I want the strain along [111] under uniaxial stress at which the transverse strain of Ga (I-43d) reaches -0.6 %, within 0.1 %. I calculate it with PBEsol in GPAW 26.7.0. I can only run the calculation at -1.6, -0.8, +0.8 and +1.6 %.

The first run, at -0.8 %, gives 0.4 %. Current result: too high. Because a crystal that is stretched in one direction usually shrinks across it, the next setting is +0.8 %. It gives -0.3 %. From a straight line through the last two runs: about +1.49 %. Next run at +1.6 %, the closest I can use. Result: -0.6 %. This result is within the tolerance, so no further runs are needed.